**Finding a crystal of chosen ionisation energy among films with (100) faces**

This brief searches 14 films with (100) faces for an ionisation energy of 5.6 eV within 0.2 eV. Candidates are calculated one by one with HSEsol in the unnamed code. All structures were relaxed with PBEsol before these calculations. The table sets out the band gap of every candidate, as known from earlier calculations.

```
candidate	crystal structure	film	band gap (eV)
MgZn3O4(100)	–	11 Å, Mg at the surface	2.97
Sc4InN5(100)	C2/m	13.8 Å	0.46
HfTiO4(100)	–	12 Å, O at the surface	5.20
TiO2(100)	P2_1/c	14.1 Å	3.70
HgSO4(100)	Pmn2_1	13.1 Å	3.14
Ga2InAs3(100)	Imm2	4.1 Å	2.18
ZnO(100)	–	11 Å, Zn at the surface	2.58
SnSiO4(100)	I-4	7.9 Å	4.79
Sr2Fe2Se2OF2(100)	I4/mmm	4.0 Å	1.77
GaIn2Sb2As(100)	Imm2	8.8 Å	1.32
Hf2Ti2SeO7(100)	–	12 Å, Se at the surface	2.26
Ba6Sn3Pb3S4O14(100)	–	9 Å, S at the surface	1.00
YSc2InN4(100)	I-4m2	11.6 Å	1.93
SiGeN2O(100)	P2_1	9.6 Å	4.35
```

Earlier results for films with (100) faces show that those with a larger band gap mostly have a higher ionisation energy, which guides the choice.

1. First comes SnSiO4(100). Its ionisation energy is 9.7 eV.
2. The last result is too high, so a crystal with a smaller band gap comes next: Sr2Fe2Se2OF2(100), at 1.77 eV. It gives 5.1 eV.
3. Drawing a straight line through the last two points gives a band gap of roughly 2.10 eV. Nearest among the rest is Ga2InAs3(100) (2.18 eV), yielding 5.6 eV.

The result is close enough to the target, and the search among crystals stops here.